**Screening crystals of space group Cm for a given formation energy**

Among 15 crystals of space group Cm, which one has a formation energy of −0.48 eV/atom, within 0.05 eV/atom? PBEsol calculations in VASP are run for one candidate at a time.

Mean nearest-neighbour distance for each candidate, from earlier calculations:

\begin{tabular}{lr}
\hline
candidate & mean nearest-neighbour distance (Å) \\
\hline
AlIn2Sb3 & 2.7312 \\
AlGa7As5N3 & 2.1277 \\
ZnGaAgSe3 & 2.4393 \\
Li2HgSiTeSe3 & 2.4189 \\
In8CdHgSb8Se2 & 2.7561 \\
AlGa5P3N3 & 2.0472 \\
YAs3O8 & 1.8741 \\
AlGa2Sb3As4P2 & 2.4846 \\
Cu4I3Cl & 2.4447 \\
Ga3In3Sb2As4 & 2.5329 \\
Nb2V2N5 & 2.0104 \\
Hf6CoNi3Si6 & 2.4286 \\
YGaInN3 & 2.0477 \\
MgCdCuO3 & 1.9853 \\
NbWSi2Ge2 & 2.6623 \\
\hline
\end{tabular}

In earlier data on crystals of space group Cm, candidates whose mean nearest-neighbour distance is larger mostly also have a formation energy that is higher. The next pick relies on this. Starting with Ga3In3Sb2As4 gives a formation energy of −0.16 eV/atom. Too high, so the search moves to a smaller mean nearest-neighbour distance. Li2HgSiTeSe3 has 2.4189 Å and gives −0.63 eV/atom. A straight line through the last two results puts the target at a mean nearest-neighbour distance of about 2.4553 Å. Of the candidates left, Cu4I3Cl comes nearest, with 2.4447 Å. It gives −0.29 eV/atom. Too high. Next is a crystal with a smaller mean nearest-neighbour distance, Hf6CoNi3Si6 at 2.4286 Å. Result: −0.94 eV/atom. Too low, so the search moves to a larger mean nearest-neighbour distance. ZnGaAgSe3 has 2.4393 Å and gives −0.48 eV/atom. Result: ZnGaAgSe3, with −0.48 eV/atom. This meets the target.